The question for InP (zinc blende) is at which biaxial strain in the (001) plane its volume per atom reaches 25.67 Å³, within 0.03 Å³. We are answering it with PBEsol calculations in VASP. Runs are only possible at -1.5, -0.75, 0, +0.75 and +1.5 %.

Starting from -0.75 %, we get 25.23 Å³. Our current value is too low, and stretching a crystal usually gives it more volume. That tells us which side to search, so the next setting was +0.75 %, giving 25.57 Å³. Following a straight line through the last two runs, the target should be near +1.19 %. At +1.5 %, the nearest setting available, we get 25.72 Å³. No setting meets the tolerance. The neighbours +0.75 % and +1.5 % bracket the target of 25.67 Å³, with +1.5 % nearer at 25.72 Å³. Drawing a straight line between their results, we would expect 25.67 Å³ at about +1.25 %.